Which of 9 crystals that contain zirconium has a Fermi velocity of 6.47 ×10⁵ m/s, within 0.10 ×10⁵ m/s? Candidates are run in turn with LDA in GPAW 26.7.0.

Table of volumes per atom for all candidates, taken from earlier calculations:

| candidate | structure | volume per atom (Å³) |
|---|---|---|
| ZrNbC2 | P4/mmm | 11.5 |
| ZrTaCN | P4/mmm | 11.1 |
| ZrNi2Sn | Heusler | 14.6 |
| Zr2Ag | I4/mmm | 19.9 |
| ZrAlCu2 | Heusler | 14.3 |
| ZrWSi2 | P-6m2 | 16.7 |
| ZrZn | CsCl type | 17.2 |
| ZrB | rock salt | 14.0 |
| ZrHfN2 | P-6m2 | 11.3 |

For crystals that contain zirconium, earlier results link a larger volume per atom to a mostly lower Fermi velocity. The next candidate is chosen on that basis.

First candidate: ZrZn. Calculated Fermi velocity: 3.37 ×10⁵ m/s.

This is too low, so a crystal with a smaller volume per atom is next: ZrNbC2, with 11.5 Å³. It gives 6.74 ×10⁵ m/s.

Since the result is above target, ZrB is chosen for its larger volume per atom of 14.0 Å³. It gives 6.50 ×10⁵ m/s.

This crystal meets the target, and no further candidates need to be checked.